### Selecting one of the crystals that contain cobalt by its volume per atom

To find which of 14 crystals that contain cobalt has a volume per atom of 11.535 Å³ within 0.100 Å³, candidates are calculated one at a time with EAM in LAMMPS 22 Jul 2025.

The candidates and their known mean atomic mass are as follows:

```
candidate            mean atomic mass (u)
FeCo (R-3m)                            57
Co3NiCu2 (Cm)                          60
TaCo (CsCl type)                      120
Co3Cu (C2/m)                           60
CoNi2Pt3 (C2/m)                       127
Co2NiCu4Pt (P4mm)                      78
FeCo2Pd (P2/m)                         70
Co3Ni5 (P2/m)                          59
Fe2Co5NiPt8 (I-42m)                   127
Co2PdPt (Pmmm)                        105
Fe5Co6Pt (Pmmm)                        69
CoNi2Cu2Pt (P3m1)                      83
Fe2Co3Ag3 (Pmmm)                       77
Co2Ni8PdPt (Pm)                        74
```

The choice is guided by a trend seen in earlier results for crystals that contain cobalt: those with a higher mean atomic mass mostly show a larger volume per atom.

Starting with Co3Cu, the volume per atom comes out at 11.297 Å³. Too low, so Fe5Co6Pt is tried next, with a higher mean atomic mass of 69 u. Its result is 11.374 Å³. On a straight line through the two latest results, the target corresponds to a mean atomic mass near 88 u. Next is CoNi2Cu2Pt, the closest of those left at 83 u. It gives 11.801 Å³. A linear estimate places the target at a mean atomic mass of about 74 u. The nearest candidate still available is Co2Ni8PdPt, with 74 u, and its result is 11.504 Å³. This is the crystal the search was looking for, found after four runs.